# Strain along [11-20] under uniaxial stress and the maximum zone-centre phonon frequency without LO shift of SiS2 (CdI2 type)

This search looked for the strain along [11-20] under uniaxial stress that brought the maximum zone-centre phonon frequency without LO shift of SiS2 (CdI2 type) to 575.5 cm⁻¹, within 0.4 cm⁻¹, using PET-OMat-S+D3(BJ) calculations in UPET. Only -1, -0.5, 0, +0.5 and +1 % were available as settings for the runs.

The search began at +1 %, which gave 569.4 cm⁻¹. Because the first run had already used an extreme setting and its value was too low, the search could only move in one direction. The next run used 0 %, which gave 573.6 cm⁻¹.

A straight line through the last two runs reached the target at about −0.45 %. The nearest available setting was −0.5 %, which gave 575.5 cm⁻¹. That value was close enough to 575.5 cm⁻¹, and the search stopped there, having taken three runs.